Finding a crystal with a specified Debye temperature among crystals that contain gallium

We ask which of 14 crystals that contain gallium has a Debye temperature of 229.29 K, within 20.00 K. We compute the Debye temperature for one candidate at a time with SevenNet-l3i5+D3(BJ) in SevenNet 0.13.0.

We list the candidates together with their known mean atomic masses.

```
candidate,mean atomic mass (u)
AlGaIn2O6 (P-6m2),42.23
Li2Ga2SeS3 (C2),41.06
LiGaSe2 (I-42d),58.65
YGa2InO6 (P-3m1),43.92
Y3AlGa2N6 (Cm),43.10
Sc4GaN5 (R-3m),31.96
ZnGaTlO4 (R3m),57.64
AlGaAg2S4 (I-4),55.09
ScAl2GaN4 (P4mm),28.08
Al4GaAs4P (I-4),50.83
Ga2SiO5 (Pnnm),30.94
ScGaCu2O4 (P-3m1),38.22
YGaIn4N6 (P3),58.50
YGaO3 (R32),41.33
```

The choice of candidates follows a trend in earlier results for crystals that contain gallium. There, a higher mean atomic mass mostly comes with a lower Debye temperature.

1. ScAl2GaN4 is calculated first. The result is 828.89 K.
2. The value lies above the target, so we move to a higher mean atomic mass. LiGaSe2 has 58.65 u and gives 222.30 K.

The search is complete after two runs, as this crystal meets the target within the tolerance.